**Search among crystals that contain nitrogen for a target formation energy**

Search over 14 crystals that contain nitrogen for a formation energy of −0.365 eV/atom, to within 0.060 eV/atom. Calculations: PET-OMAD-S in UPET 0.3.1, one crystal at a time.

Earlier calculations already give the volume per atom of every candidate. Listed below.

```
candidate	structure	volume per atom (Å³)
GaAl3N4	P6_3mc	10.697
AlIn2Sb2N	Imm2	24.647
YAlN2	P3m1	14.014
YSc2BN4	I4/mmm	11.268
HgSnAsN	R3m	21.199
Ti3Nb2CN4	R3m	9.899
Y2Sc5N7	C2/m	12.053
CdSiN2	P3m1	12.032
AlIn2AsN2	I-4m2	16.834
Zr3InN4	Pm-3m	12.080
SnPN3	Amm2	13.771
ZrTaNbN3	Imm2	10.904
NbVCN	P3m1	9.842
HfTaN2	P-3m1	11.161
```

Guide for the search: among crystals that contain nitrogen, the volume per atom and the formation energy have mostly risen together in earlier results, a larger volume per atom going with a higher formation energy.

The first crystal calculated is Ti3Nb2CN4, giving −1.469 eV/atom. The value is too low, so the next pick has a larger volume per atom. AlIn2AsN2, with 16.834 Å³, gives −0.294 eV/atom. Since the last result is too high, tried YAlN2 (a smaller volume per atom, 14.014 Å³) and got −1.320 eV/atom. Stopping the search here. Judging by the results and the rule behind the search, the wanted volume per atom should lie between 14.014 Å³ and 16.834 Å³, and there is no untried candidate in that range. Closest so far is AlIn2AsN2 at −0.294 eV/atom, against a target of −0.365 eV/atom.